The task is to find the strain along [11-20] under uniaxial stress that brings the volume per atom of HfTi2Nb2N5 (R-3m) to 10.15 Å³, within 0.01 Å³. Each run is a calculation with PBEsol in Quantum ESPRESSO 7.5. Runs are possible at -2.4, -1.2, 0, +1.2 and +2.4 %, and at no other setting.

At 0 %, the starting point, the value is 10.21 Å³. The current value is too high. We recall that stretching a crystal usually gives it more volume. This points to -2.4 % as the next setting, and the calculation gives 10.09 Å³.

The last two runs define a straight line. It meets the target at roughly -1.2 %. The closest setting available is -1.2 %, with a result of 10.15 Å³. This is within the tolerance. No further run is needed.